Calculations with PBEsol in the unnamed code are performed on one candidate at a time to find which of 13 crystals of space group P6_3/mmc that contain silicon has a density of states near the Fermi level of 0.95 states/eV per atom, within 0.03 states/eV per atom.

As a starting point, the volume per atom of each candidate, as determined in earlier calculations, is shown below.

| candidate | volume per atom (Å³) |
|---|---|
| Re2Si | 13.811 |
| Co2Si | 10.314 |
| NaCuSi | 19.545 |
| LaRuSi | 20.922 |
| LaSiGe | 22.115 |
| BaZnSi | 25.849 |
| Ni2Si | 10.619 |
| Ag2SiPb | 21.534 |
| Mn3Si | 10.925 |
| LaZnSi | 21.727 |
| Fe2Si | 10.816 |
| CdCuSi | 16.418 |
| Co3Si | 10.102 |

Among crystals of space group P6_3/mmc that contain silicon, a larger volume per atom has been found in earlier results to go mostly with a lower density of states near the Fermi level, and the selection was guided accordingly.

A value of 0.55 states/eV per atom is found for the first candidate, NaCuSi. The value is too low, and Re2Si, having a smaller volume per atom of 13.811 Å³, is therefore examined. It gives 0.94 states/eV per atom. This crystal meets the target within the tolerance and is thus the one being looked for.